## AlInP2 (P3m1): mean nearest-neighbour distance against biaxial strain in the (0001) plane

Runs with PBEsol in Quantum ESPRESSO are used to find the biaxial strain in the (0001) plane at which AlInP2 (P3m1) reaches a mean nearest-neighbour distance of 2.3970 Å. A deviation of up to 0.0020 Å is accepted. The runs are limited to -4.5, -3, -1.5 and 0 %.

The search begins with a run at 0 %, which gives 2.4101 Å. The current value is too high. The next setting follows from physics, because stretching a crystal usually moves its atoms apart. We choose -1.5 %. It yields 2.3973 Å. This result meets the target. The search stops after two runs.